**Crystals that contain magnesium: selection by minimum direct gap**

Question: which of 11 crystals that contain magnesium has a minimum direct gap of 1.487 eV, within 0.100 eV? The minimum direct gap is calculated with rSCAN in VASP, one candidate at a time. Each candidate's mean nearest-neighbour distance, as found in earlier calculations, is given in the table.

| candidate | structure | mean nearest-neighbour distance (Å) |
|---|---|---|
| LiMgP | half-Heusler | 2.5859 |
| MgO | P6_3/mmc | 2.0051 |
| MgSe2 | P6_3/mmc | 2.4954 |
| BaCaMg4Bi4 | P2/m | 3.0262 |
| MgZnO2 | P3m1 | 1.9676 |
| MgCO3 | R-3c | 1.4472 |
| MgCdO2 | P4/mmm | 2.2622 |
| Mg3ZnO4 | Pmmm | 2.0945 |
| MgCd2Te2S | I-4m2 | 2.6860 |
| Mg2Ge | antifluorite | 2.7547 |
| BaCaMg4As4 | P2/m | 2.7601 |

Since earlier results for crystals that contain magnesium mostly pair a larger mean nearest-neighbour distance with a smaller minimum direct gap, the search is guided by the mean nearest-neighbour distance.

For MgZnO2, the first candidate, the minimum direct gap is 2.324 eV.

The value exceeds the target, so the choice moves to a larger mean nearest-neighbour distance. MgCdO2 (2.2622 Å) gives 2.748 eV.

Here the rule of thumb fails: MgCdO2 moved the result away from the target. Mean nearest-neighbour distance is not the whole story. The search goes on. To lower the result, the next crystal has a larger mean nearest-neighbour distance: LiMgP, 2.5859 Å, giving 3.144 eV.

LiMgP moved the result away from the target, against the rule of thumb. So mean nearest-neighbour distance is not all that counts. The search continues. Since the value is too high, the next candidate has a larger mean nearest-neighbour distance: BaCaMg4Bi4, with 3.0262 Å. Result: 0.838 eV.

The last two results give a linear estimate of about 2.9023 Å for the mean nearest-neighbour distance. Among the rest, BaCaMg4As4 (2.7601 Å) is nearest. It gives 1.519 eV.

This is the crystal sought, and the search stops here after five runs.